Which of 15 crystals that contain titanium has a volume per atom of 12.271 Å³, within 0.300 Å³? We calculate the volume per atom for one candidate at a time with HSE06 in the unnamed plane-wave code. We already know the mean atomic mass of each candidate, collected in the table below.

| candidate | mean atomic mass (u) |
|---|---|
| TiCo2Si2 (I4/mmm) | 44.38 |
| Ti3MoN4 (P-6m2) | 36.95 |
| TiS2 (P4_2/mnm) | 37.33 |
| HfTiCN (P4mm) | 63.09 |
| ZrTiCu (P4/nmm) | 67.55 |
| ZrTiC2 (R-3m) | 40.78 |
| TiZnO3 (R3c) | 32.25 |
| Hf2TiC3 (I4/mmm) | 73.48 |
| TiPt (P2_1/m) | 121.47 |
| TiPtGe (half-Heusler) | 105.19 |
| Ti3C2N (I4/mmm) | 30.27 |
| HfTi3Ge2 (I4mm) | 77.89 |
| TiAlWC (P-3m1) | 67.67 |
| TiAlPt2 (P4/mmm) | 116.25 |
| TiIr (Pmma) | 120.04 |

Among crystals that contain titanium, earlier results indicate that the mean atomic mass and the volume per atom tend to rise together. This is used to guide the choice.

1. First up is TiPt, which gives 15.329 Å³.
2. The last result is too high, which points to a crystal with a lower mean atomic mass. For HfTi3Ge2, with 77.89 u, we get 16.896 Å³.
3. The outcome for HfTi3Ge2 runs against the rule of thumb, so the mean atomic mass cannot be all that matters. We proceed with the remaining candidates. Since the result is above the target, the next candidate should have a lower mean atomic mass. We pick Ti3C2N (30.27 u), which gives 9.731 Å³.
4. A straight line through the last two results puts the target at a mean atomic mass of about 47.15 u. Of the remaining candidates, TiCo2Si2 (44.38 u) comes closest, and it gives 12.363 Å³.

That settles it: this is the crystal the search set out to find.